The task is to find the pressure that brings the lattice parameter b of HfSnO4 (Cmmm) to 6.803 Å, within 0.004 Å. Each run is a calculation with PBEsol in GPAW 26.7.0. Only the settings 0, 2.5, 5 and 7.5 GPa are available for the calculations.

Step 1: run at 0 GPa. The value is 6.835 Å. Physics helps here: pressure usually shortens the lattice parameters. The current value is too high. So we move to 5 GPa. Its result is 6.774 Å. We draw a straight line through the last two results. It meets the target near 2.6 GPa. We run at 2.5 GPa, the closest setting, and get 6.804 Å. The result agrees with the target 6.803 Å within the tolerance. We stop after three runs.

The next table summarizes the runs described so far. They are listed in the order in which they were carried out.

```
pressure (GPa)  b (Å)
0               6.835
5               6.774
2.5             6.804
```